# Finding the thickness of a film with (110) faces at which BAs (zinc blende) reaches a target band gap

We look for the thickness of a film with (110) faces that brings the band gap of BAs (zinc blende) to 0.31 eV (tolerance 0.01 eV), using PBEsol in GPAW 26.7.0. Runs are possible only at 6.8, 10.1, 13.5 and 16.9 Å.

At 6.8 Å, the first result is 0.36 eV. The opening run takes an extreme setting. Its value comes out too high, so only the settings on one side stay in play. Next is 13.5 Å, which gives 0.24 eV. The target lies between the results at 6.8 Å and 13.5 Å, so the next run uses 10.1 Å, between the two. It gives 0.31 eV. With this result inside the tolerance, the search ends. It takes three runs in all.